### The mean nearest-neighbour distance of crystals of two elements and the search for a target value

This search looked for a crystal among 10 crystals of two elements with a mean nearest-neighbour distance of 2.6130 Å, within 0.0200 Å. The mean nearest-neighbour distance was computed one candidate at a time, with LDA in CP2K 2026.2.

Before the search began, the mean atomic mass of each candidate was known. It is given below.

| candidate | structure | mean atomic mass (u) |
|---|---|---|
| LaAs | zinc blende | 106.9 |
| TiS | NiAs type | 40.0 |
| SbAs3 | Pm | 86.6 |
| Al2Ga | CdI2 type | 41.2 |
| VP | NiAs type | 41.0 |
| NiCu3 | I4/mmm | 62.3 |
| Zr2Ga | I4/mcm | 84.1 |
| Cu3Si | I4/mmm | 54.7 |
| MgZn | CsCl type | 44.8 |
| GeSb | rock salt | 97.2 |

Since earlier results for crystals of two elements mostly paired a higher mean atomic mass with a larger mean nearest-neighbour distance, this was used to decide which candidate to try. For the first candidate, LaAs, the mean nearest-neighbour distance was 2.8958 Å. To bring the value down, a candidate with a lower mean atomic mass was needed. The choice was NiCu3, at 62.3 u, and its result was 2.4709 Å. The last two results, joined by a straight line, pointed to a mean atomic mass of about 77.2 u. The next candidate was therefore Zr2Ga, with 84.1 u, and it gave 2.7747 Å. The search was stopped because no untried candidate had a mean atomic mass between 62.3 u and 84.1 u, which was the range where the results and the search rule placed the wanted crystal. The nearest value found was 2.4709 Å, for NiCu3.